Task: find the strain along [110] under uniaxial stress at which InSb (zinc blende) has a mean nearest-neighbour distance of 2.8733 Å ± 0.0003 Å, using PBE in VASP 6.6.1. The available settings are -2, -1, 0, +1 and +2 %, and no others.

We start at -1 % and obtain 2.8664 Å.

The current result is too low. Because stretching a crystal usually moves its atoms apart, the step goes to 0 %. It gives 2.8735 Å. That meets the target 2.8733 Å within the tolerance. Search complete after two runs.